VASP 6.6.1 calculations with revTPSS guide the search. The target is a minimum direct gap of 0.81 eV for Si (diamond), within 0.04 eV. We vary the thickness of a hydrogen-capped film with (110) faces. All structures are first relaxed with PBEsol. Only then do we compute the values. Only a fixed set of settings is available: 3.8, 7.7, 11.5 and 15.4 Å.

The first run, at 3.8 Å, gives 2.21 eV. The first run used a setting at one end of the range and gave a value that is too high. Only settings on one side remain. The next run therefore uses 7.7 Å, which gives 1.20 eV. The direction is right, the step too short. At 11.5 Å the result is 0.94 eV. One step more in the same direction: 15.4 Å. The result is 0.84 eV. This is close enough. We end the search here.